Screening scandium-doped crystals that contain oxygen by change in volume per atom

Task: find, among 13 scandium-doped crystals that contain oxygen, a crystal whose change in volume per atom is -11.0 % (tolerance 0.2 %). Method: PET-OMat-S, program: UPET, one candidate per run. The following table lists the distance to the site's neighbours of each candidate, known from earlier calculations.

| candidate | crystal structure | defect | mean distance to neighbours (Å) |
|---|---|---|---|
| ZrHf3O8 | P-42m | Sc-doped, cell of 24 atoms | 2.096 |
| ZrHfO4 | P2_1 | Sc-doped, cell of 24 atoms | 2.197 |
| Lu2O3 | P-3m1 | Sc-doped, −1.5% biaxial strain in the (0001) plane, cell of 30 atoms | 2.293 |
| CaMoO4 | I4_1/a | Sc-doped, cell of 48 atoms | 2.303 |
| Ti3PbO8 | Cmmm | Sc-doped, cell of 48 atoms | 2.117 |
| YTaO4 | C2/c | Sc-doped, cell of 24 atoms | 2.303 |
| CrO2 | P4_2/mnm | Sc-doped, cell of 24 atoms | 2.066 |
| Al2GaInO6 | R3 | Sc-doped, cell of 40 atoms | 2.106 |
| Y2Si2O7 | C2/m | Sc-doped, cell of 33 atoms | 2.149 |
| SrWO4 | I4_1/a | Sc-doped, cell of 24 atoms | 2.381 |
| SrTiO3 | I4/mcm | Sc-doped, cell of 40 atoms | 2.075 |
| Ba2ZrHfO6 | P4/mmm | Sc-doped, cell of 40 atoms | 2.138 |
| Ba2TiSnO6 | Fm-3m | Sc-doped, cell of 40 atoms | 2.139 |

Among scandium-doped crystals that contain oxygen, a larger distance to the site's neighbours has mostly gone with a smaller change in volume per atom in earlier results. The search uses this as a guide.

Sc-doped Al2GaInO6 is calculated first and gives 1.3 %. The last result is too high, so the next candidate has a larger distance to the site's neighbours: Sc-doped CaMoO4, with 2.303 Å. It gives -2.6 %. The value is above the target. The next candidate, Sc-doped SrWO4, has a larger distance to the site's neighbours of 2.381 Å and yields -11.1 %. This crystal meets the target -11.0 % within the tolerance, so it is the one sought. The search ends after three runs.